**SrNiO3 (P6_3/mmc): locating a target mean nearest-neighbour distance as a function of share of O replaced by S**

The share of O replaced by S required for the mean nearest-neighbour distance of SrNiO3 (P6_3/mmc) to reach 2.154 Å, within a tolerance of 0.020 Å, is located by a series of PET-MAD-S 1.6 runs in UPET. The accessible settings were limited to 0, 33.3, 66.7 and 100 %, and no intermediate values were considered.

A value of 2.029 Å results from the initial calculation at 0 %. The value from the first run at an extreme setting was found to be too low, which left settings on one side only. 33.3 % was taken next and gave 2.099 Å.

A linear estimate from the last two runs places the target near 59 %, so the closest available setting, 66.7 %, is used next and yields 2.221 Å. No setting meets the tolerance. The neighbouring settings 33.3 % and 66.7 % give results either side of the target of 2.154 Å, but neither lies close enough. The nearer is 33.3 %, with 2.099 Å, and a straight line between the two results reaches 2.154 Å at about 48 %.